The task in this exercise is to find the strain along [001] under uniaxial stress that brings the volume per atom of HfTiNb2N4 (P2/m) to 10.388 Å³, to within 0.004 Å³, using PBEsol as implemented in VASP 6.6.1. Calculations are available only at the following settings: -1, -0.5, 0, +0.5 and +1 %.

We begin at +1 % and obtain 10.473 Å³. So far the result is too high. We know that stretching a crystal usually gives it more volume. Following that, the next run uses 0 % and yields 10.430 Å³. Drawing a straight line through the last two points gives an estimate of about −0.98 %. We run the nearest setting, −1 %, and get 10.389 Å³. This is within the tolerance, so the search ends.